Finding the pressure at which the mean nearest-neighbour distance of YAlO3 (cubic perovskite) is 1.9793 Å, within 0.0010 Å, took several PBEsol calculations in GPAW 26.7.0, which I describe below. Bear in mind that the calculations can be set up at 0, 2.5, 5 and 7.5 GPa and at no other settings.

I started at 0 GPa and got 1.9941 Å. The value so far was too high, and since pressure usually brings the atoms closer together, the next setting had to lie on the side that corrects this. I chose 2.5 GPa, which gave 1.9865 Å. A linear estimate from the last two runs gives roughly 4.9 GPa, and since 5 GPa is the nearest available setting, I ran that and obtained 1.9794 Å. Since this lies within the tolerance, the search was complete after three runs.